# Setting the strain normal to the plane of Li2O (antifluorite) by adjusting the biaxial strain in the (111) plane

Here the goal is a strain normal to the plane of -0.654 % for Li2O (antifluorite), within 0.100 %, and the setting to vary is biaxial strain in the (111) plane. All runs use rigid-ion Morse in LAMMPS 22 Jul 2025. Settings other than -1.6, -0.8, +0.8 and +1.6 % could not be run, so only those values are covered.

Starting at +1.6 %, the result is -1.169 %. Here the physics helps: a crystal that is stretched in a plane usually gets thinner across it. With the current value too low, the search moves to +0.8 %, giving -0.592 %. With that, the target is met within tolerance and no further runs are needed.